Which of these 8 films with (110) faces has a surface energy of 0.308 J/m², within 0.070 J/m²? Each candidate is calculated in turn, with PET-OMat-S+D3(BJ) in UPET.

Below is the mean nearest-neighbour distance for each candidate, taken from earlier calculations.

```
candidate        crystal structure    film  mean nearest-neighbour distance (Å)
InAs(110)              zinc blende  17.2 Å                                2.641
TiSnS4(110)                   Imma   5.0 Å                                2.355
Ti2GaPt2Sb(110)              I-42d  10.7 Å                                2.553
RbCl(110)                CsCl type  13.7 Å                                3.392
KCl(110)                 rock salt  11.0 Å                                3.087
AgGaS2(110)                  I-42d   4.1 Å                                2.284
GaN(110)               zinc blende   9.5 Å                                1.916
AlCuTe2(110)                 I-42d   8.5 Å                                2.550
```

Among films with (110) faces, earlier results link the two properties. When the mean nearest-neighbour distance is larger, the surface energy is mostly lower. The choice follows this.

The search begins with Ti2GaPt2Sb(110), whose surface energy is 2.130 J/m².

The last result is too high. So a crystal with a larger mean nearest-neighbour distance is next: RbCl(110), with 3.392 Å. It gives 0.293 J/m².

That is close enough to 0.308 J/m². This crystal is the answer.